Finding the biaxial strain in the (001) plane that gives BaPd2 (cubic Laves) a set density

The task was to find the biaxial strain in the (001) plane that brought the density of BaPd2 (cubic Laves) to 9.164 g/cm³, within 0.010 g/cm³. Calculations were done with PBEsol in GPAW. Runs were possible only at 0, +0.8, +1.6 and +2.4 %.

The first run, at 0 %, gave 9.301 g/cm³.

Because stretching a crystal usually lowers its density, and the value so far was too high, we moved to +0.8 %. It gave 9.246 g/cm³.

Moving further in the same direction, we ran at +2.4 % and obtained 9.131 g/cm³.

A straight line through the last two runs reached the target at about +1.94 %. The nearest available setting was +1.6 %, which gave 9.188 g/cm³.

No available setting reached the target of 9.164 g/cm³ within the tolerance. It lay between the results for the neighbouring settings +1.6 % and +2.4 %, of which +1.6 % was closer at 9.188 g/cm³. Drawing a straight line between the two gave about +1.94 %.